The question: at which share of Si replaced by In does the lattice parameter c of LaSi (Pnma) reach 6.016 Å, within 0.007 Å? Calculations with MACE-MPA-0 in MACE 0.3.16 answer it. Only the settings 0, 6.25, 12.5 and 25 % are open to us.

The starting point is 12.5 %. There the value is 6.040 Å. This value is too high. One run does not show which way to go. So a second run is made at 0 %, and it gives 5.983 Å. A straight line through the last two runs reaches the target at about 7.2 %. The nearest available setting is 6.25 %. It gives 6.014 Å. That result is close enough to the target of 6.016 Å. The search stops here.